Which of the crystals that contain germanium has the wanted maximum zone-centre phonon frequency without LO shift

The aim is to find, among 11 crystals that contain germanium, one with a maximum zone-centre phonon frequency without LO shift of 239.38 cm⁻¹, within a tolerance of 20.00 cm⁻¹. The calculations use r2SCAN+rVV10 in the unnamed plane-wave code and are done one candidate at a time. We already have the volume per atom of every candidate from earlier calculations. These values are:

| candidate | structure | volume per atom (Å³) |
|---|---|---|
| GeSnSe2 | Pmc2_1 | 25.415 |
| GeSb2Te4 | R3m | 31.174 |
| Ge2TeSe2S | P3m1 | 23.264 |
| GeSb4Te7 | P-3m1 | 31.667 |
| Ge2As2Te5 | P-3m1 | 27.446 |
| Sr2HfGeO6 | Fm-3m | 12.220 |
| In2Ge2Te5 | P-3m1 | 29.279 |
| ZnSiGe2O5 | P3m1 | 12.672 |
| ZrGeTe | P4/nmm | 21.635 |
| GeBi2Te4 | R-3m | 32.502 |
| MgZnGe2O6 | R3 | 9.708 |

The choice is guided by what earlier results show for crystals that contain germanium: where the volume per atom is larger, the maximum zone-centre phonon frequency without LO shift is mostly lower.

The search begins with GeBi2Te4, and the result is 153.55 cm⁻¹.

The value lies below the target. The next candidate, In2Ge2Te5, has a smaller volume per atom of 29.279 Å³ and yields 192.04 cm⁻¹.

The last two results, joined by a straight line, suggest a volume per atom of about 25.315 Å³. Among those left, GeSnSe2 (25.415 Å³) is closest. The result is 222.61 cm⁻¹.

So this is the crystal that was looked for, and no further candidates need to be checked.